# Determination of the biaxial strain in the (0001) plane at which AlBN2 (P3m1) attains a specified strain normal to the plane

This record addresses the following question: at which biaxial strain in the (0001) plane does the strain normal to the plane of AlBN2 (P3m1) reach 0.76 %, within 0.08 %? The answer is determined by calculations with r2SCAN in VASP 6.6.1. Results exist for the settings -3, -1.5, +1.5 and +3 % only. Intermediate settings were not computed.

At −1.5 %, the initial calculation yields 0.39 %. As a crystal that is stretched in a plane usually gets thinner across it, and the value obtained so far was too low, the search continued with −3 %. The result was 0.78 %. This value lies within the tolerance of the target, and the search stops after two runs. An interpolation between the runs places the exact value of 0.76 % near −2.92 %.